The biaxial strain in the (0001) plane at which the volume per atom of Al2Ga3InN6 (P3m1) reaches 11.941 Å³, within 0.040 Å³, is sought. It is determined by calculations with PET-MAD-S 1.6 in UPET. Runs are limited to the following settings: -2.4, -1.2, 0, +1.2 and +2.4 %.

A first calculation is made at 0 %, with the result 11.727 Å³. Because stretching a crystal usually gives it more volume, a value that is too low indicates on which side the search should continue. Accordingly, +2.4 % is tried next, and 12.131 Å³ is obtained.

A linear estimate from the last two results places the target near +1.3 %. The closest setting available is +1.2 %, which yields 11.930 Å³. Accordingly, +1.2 % is the setting sought, with a value of 11.930 Å³.